Our question is which of 12 crystals that contain tin has a band gap equal to 0.89 eV, within a tolerance of 0.10 eV. We answer it by calculating one candidate at a time, with LAK in VASP.

We start from earlier calculations, which provide the formation energy of each candidate. The following table summarizes them.

\begin{tabular}{lr}
\hline
candidate & formation energy (eV/atom) \\
\hline
Nb3Sn (Pm-3n) & -0.21 \\
BaHf2SnO6 (P4/mmm) & -3.23 \\
CaSnB2O6 (R-3) & -2.71 \\
SiGeSn2O8 (C2/m) & -2.11 \\
Ge3Sn2C3 (P3m1) & 0.72 \\
SnPb3S4 (C2/m) & -0.69 \\
HfSi2SnO8 (Immm) & -2.74 \\
HfSiSn2O8 (Immm) & -2.58 \\
Cs4SnPb3Br12 (Im-3m) & -1.62 \\
Sr2SnPbO6 (Fm-3m) & -2.21 \\
IrSn (P6/mmm) & -0.15 \\
KYSn2O6 (Amm2) & -2.41 \\
\hline
\end{tabular}

It helps to know a trend seen in earlier results for crystals that contain tin: a higher formation energy usually comes with a smaller band gap. We rely on this trend when picking candidates.

For the first run we choose Ge3Sn2C3, and obtain 0.00 eV.

The result falls short of the target. Following the rule of thumb, we move to a lower formation energy and calculate IrSn, whose formation energy is -0.15 eV/atom. The result is 0.00 eV.

The result lies below the target. We therefore turn to Nb3Sn, which has a lower formation energy of -0.21 eV/atom, and obtain 0.00 eV.

We are below the target, so we look for a lower formation energy. The choice falls on SnPb3S4, with -0.69 eV/atom, which gives 0.89 eV.

Its value matches the target of 0.89 eV within the tolerance, so this crystal is the one we sought.